The question is which share of Y replaced by In gives YCuO2 (R-3m) a volume per atom of 14.59 Å³, to within 0.07 Å³, and it is answered by PBEsol calculations in Quantum ESPRESSO. Here the available settings are 0, 33.3, 66.7 and 100 %, and results exist for no others.

The first run, at 0 %, gives 15.04 Å³. We started at one end of the available settings, and the value there is too high. Only the settings on the opposite side can help, so the next run uses 33.3 % and yields 14.60 Å³. Since this lies within the tolerance of the target value, we stop here, having made two runs in total.